The goal is a minimum optical phonon frequency of 24.0 cm⁻¹, within 1.0 cm⁻¹. The candidates are 14 crystals that contain mercury. We compute them one by one using PBE+D3(BJ) in VASP 6.6.1.

We start from what earlier calculations give us. That is the mean nearest-neighbour distance of every candidate, listed below.

```
candidate    structure  mean nearest-neighbour distance (Å)
HgSe            P3_221                                2.564
HgH4C4N2Cl2       C2/m                                1.476
HgBr2             R-3m                                2.844
ZnHgNCl           P3m1                                2.140
HgS             P3_221                                2.410
HgO             P3_221                                2.071
CdHgPCl            R3m                                2.547
ZnHgI4           P-4m2                                2.737
HgTe            P3_221                                2.756
HgPbTe2            R3m                                2.902
Cd2HgCl6          C2/m                                2.660
ZnHgS2            P3m1                                2.387
ZnHgAsI           P3m1                                2.613
Hg2AsBr            R3m                                2.665
```

Earlier results for crystals that contain mercury show a trend. Those with a larger mean nearest-neighbour distance mostly have a lower minimum optical phonon frequency. We use this to guide the choice. The search begins with ZnHgS2. Its minimum optical phonon frequency is 36.0 cm⁻¹. The result is too high, so the next mean nearest-neighbour distance should be larger. HgTe has 2.756 Å. It gives 24.7 cm⁻¹. That is close enough to the target. This crystal is the one, and it took two runs to find.